The task: find the share of Sb replaced by Bi at which Sb2Te2Se (R-3m) has a lattice parameter a of 7.45 Å, give or take 0.01 Å. Calculations with r2SCAN+D3(BJ), run in VASP, will answer it. Before you choose, check which settings are available. The calculations exist only for 0, 25, 50, 75 and 100 %.

At 0 %, the first run comes out at 7.27 Å. At this point the search has one direction open: the first run used an end setting and its value was too low. So 50 % is next, and it gives 7.37 Å. Next, we draw a straight line through the last two points. It meets the target near 90 %, so we run at 100 %, the closest setting, and get 7.45 Å. We are now within the tolerance, which ends the search after three runs.